Among 13 crystals of space group P4/mmm, we seek one whose density is 19.065 g/cm³, to within 0.600 g/cm³. Each candidate is calculated in turn with PBEsol, using VASP. For all candidates, the mean atomic mass is known in advance. The values are as follows.

| candidate | mean atomic mass (u) |
|---|---|
| Ba2NbAsO6 | 53.8 |
| HgPt | 197.8 |
| LuAlIn2 | 107.9 |
| MnCo3Pt2 | 103.6 |
| CuPt2W | 159.4 |
| LaTi2S4I | 61.2 |
| La2HfNiO6 | 61.1 |
| CdHg2SnS4 | 95.1 |
| Lu6AlGaC2 | 117.1 |
| Ca2TiSnO6 | 34.3 |
| ZrAl2PbO6 | 44.8 |
| La2VZnO6 | 49.0 |
| Hg4Te2SeS | 146.1 |

Earlier results for crystals of space group P4/mmm show that those with a higher mean atomic mass mostly have a higher density as well. This guides the choice of the next candidate.

The first candidate is Ba2NbAsO6. Its density comes out as 6.471 g/cm³. This is too low, so a crystal with a higher mean atomic mass is taken next: HgPt, with a mean atomic mass of 197.8 u. It gives 19.029 g/cm³. This crystal is therefore the one sought, and the search ends here.